Choosing among crystals that contain potassium by elastic constant C12

This example searches among 13 crystals that contain potassium. The goal is an elastic constant C12 of 23 GPa, within 4 GPa. Each run calculates one candidate with r2SCAN in the unnamed code.

Each candidate's formation energy is known from earlier calculations and is shown in the table.

\begin{tabular}{lrr}
\hline
candidate & structure & formation energy (eV/atom) \\
\hline
K2O & antifluorite & -1.165 \\
K2ZnCdP2 & P-6m2 & -0.499 \\
KMgBi & P4/nmm & -0.626 \\
KNa2CuO2 & I4mm & -1.233 \\
KLaZr2O6 & P4/mmm & -3.483 \\
KLaSn2O6 & P4/mmm & -2.370 \\
KLaTi2O6 & Fm-3m & -3.303 \\
KNbO3 & R3m & -2.778 \\
KNaAl2Te4 & I422 & -0.888 \\
KTiS2 & P-3m1 & -1.562 \\
KLaZr2O6 & Fm-3m & -3.380 \\
K2TaVO6 & Fm-3m & -2.609 \\
KInSe2 & R-3m & -1.056 \\
\hline
\end{tabular}

What do earlier results tell us? For crystals that contain potassium, the elastic constant C12 is mostly lower when the formation energy is higher. We pick candidates with this in mind.

1. The first candidate is KLaTi2O6. Its elastic constant C12 comes out as 116 GPa.
2. The value exceeds the target. Next is KNaAl2Te4, with a higher formation energy, namely -0.888 eV/atom. The calculation gives 18 GPa.
3. Draw a straight line through the last two points. It meets the target near a formation energy of -1.011 eV/atom. The closest remaining candidate is KInSe2 (-1.056 eV/atom). The result is 33 GPa.

The results so far and the search rule place the wanted formation energy between -1.056 eV/atom and -0.888 eV/atom. None of the untried candidates has a formation energy in that range. The closest result was that of KNaAl2Te4, at 18 GPa. The search ends here after three runs.